The question is which of 14 crystals that contain magnesium has a band gap of 2.42 eV, within 0.10 eV. The band gap is calculated with PBEsol in Quantum ESPRESSO 7.5, one candidate at a time. Earlier calculations provide the formation energy of all candidates, as summarized below.

| candidate | structure | formation energy (eV/atom) |
|---|---|---|
| MgZnO2 | Pmmn | −2.078 |
| MgCo3O4 | Pm | −1.122 |
| MgGePb2N4 | Ama2 | 0.139 |
| MgCdSnS3 | P3m1 | −0.802 |
| Mg3ZnTe4 | R-3m | −0.632 |
| MgAg2SiSe4 | I-4 | −0.483 |
| Mg3ZnO4 | P4/mmm | −2.433 |
| MgZn3Hg2O6 | C2 | −1.223 |
| Sr2CaMgCu4As4 | C2/m | −0.687 |
| Mg4SiSnO8 | F-43m | −2.533 |
| MgO2 | R-3m | −1.691 |
| Mg2PbTe2Se | Cm | −0.672 |
| MgZnTeSe | Pmm2 | −0.735 |
| MgO | Pm-3n | −2.591 |

For crystals that contain magnesium, earlier results link a higher formation energy with a smaller band gap in most cases, which indicates where to look next.

1. Calculation starts with Mg4SiSnO8, whose band gap comes out at 3.13 eV.
2. The next candidate, MgZnO2, has a higher formation energy of −2.078 eV/atom, chosen because the last result was too high. Its result is 2.37 eV.

This is the crystal sought, and the search ends.